What biaxial strain in the (001) plane brings the volume per atom of LuYGa2In4 (Pmm2) to 22.3 Å³? We accept anything within 0.1 Å³ and find it with vdW-DF-C09 calculations in SIESTA 5.4.2. Keep in mind that runs are possible only at 0, +1, +2 and +3 %, and at no other setting.

At +3 %, our first calculation comes out at 22.8 Å³. The result is too high. It helps to recall that stretching a crystal usually gives it more volume. Following that, we try +2 %, which gives 22.6 Å³.

That step went the right way but not far enough, so we go on to +1 %. It gives 22.3 Å³. That falls within the tolerance, so we are done.